**The band gap of H4SeCN2 (P2_12_12) as a function of pressure**

We want to find the pressure at which the band gap of H4SeCN2 (P2_12_12) comes to 2.22 eV, to within 0.03 eV, and use rVV10 calculations in the unnamed plane-wave code for this purpose. It is worth keeping in mind that the runs are limited to a fixed set of settings, namely 0, 1, 2 and 3 GPa.

The first run, at 0 GPa, gives 2.49 eV. Since the first run, made at the end of the range, gave a value that was too high, every setting that could lower it lies on the same side. We take 2 GPa next and find 2.10 eV. From a straight line through the two latest points, the target should lie near 1.4 GPa. The closest setting available, 1 GPa, yields 2.23 eV. The result therefore meets the target of 2.22 eV within the tolerance, and we end the search.